We searched 8 crystals of space group P3m1 that contain carbon for one with an elastic constant C33 of 180 GPa, within 4 GPa, computing the elastic constant C33 of each candidate in turn with SevenNet-l3i5 in SevenNet.

From earlier calculations, the candidates have the following values of formation energy.

```
candidate     formation energy (eV/atom)
ZrHfCO                             −1.73
NbWC                               −0.25
TiSi2GeSn2C2                        0.50
TiMoC                              −0.53
TaV2MoCN3                          −0.66
Si5GeSnC5                           0.14
TaWC                               −0.29
VWC                                −0.27
```

Earlier results for crystals of space group P3m1 that contain carbon show that those with a higher formation energy mostly have a lower elastic constant C33, which guides the choice among these candidates.

We started with TiMoC, which gives 352 GPa. This is too high, so we turned to a crystal with a higher formation energy: Si5GeSnC5, whose formation energy is 0.14 eV/atom, gives 312 GPa. Since the result is too high, we chose TiSi2GeSn2C2, whose formation energy is higher at 0.50 eV/atom, and obtained 178 GPa. This lies within the tolerance around the target of 180 GPa, so this crystal is the one sought, found after three runs.